Using CP2K with PBE+D3, we search for the pressure at which BiSbTe2Se (R3m) has a lattice parameter a of 4.249 Å, to within 0.006 Å. Runs can be done at 0, 1.5, 3 and 6 GPa, but not at any setting in between or beyond.

We start at 6 GPa and get 4.186 Å. The value we have is too low, and we know that pressure usually shortens the lattice parameters. That points us to 1.5 GPa. This run gives 4.277 Å. Drawing a straight line through the last two points puts the target near 2.9 GPa, so we run at 3 GPa, the closest setting available, and get 4.246 Å. That falls close enough to 4.249 Å, and the search is done.